## Screening sheets that contain antimony for interlayer binding energy

This entry seeks, among 9 sheets that contain antimony, one with an interlayer binding energy of 0.193 J/m², within 0.008 J/m². The interlayer binding energy is calculated for one candidate at a time with PET-MAD-S 1.6+D3(BJ) in UPET.

From earlier calculations, the layer spacing of every candidate is already known:

```
candidate                           form  layer spacing (Å)
ScSbTe3             parallel, Te over Sb             10.443
BiSbTeSe2        turned 180°, Se over Sb              9.939
ScSbTeSe2  parallel, Te over a deeper Se              9.686
BiSbTe3             parallel, Te over Te             11.569
BiSbTe2Se           parallel, Te over Te             11.186
GaSbSe2S            parallel, Se over Se              9.137
SbAsTeSe2        turned 180°, Se over As              9.672
BiSbS3             turned 180°, S over S             10.101
Sb2TeSe2            parallel, Se over Te             10.810
```

Within sheets that contain antimony, earlier results link a larger layer spacing to a lower interlayer binding energy in most cases, which guides the choice of candidates.

BiSbTeSe2 comes first. Its interlayer binding energy is 0.336 J/m². With the result too high, Sb2TeSe2 is chosen for its larger layer spacing of 10.810 Å. It returns 0.196 J/m². This is the crystal the search was looking for, found after two runs.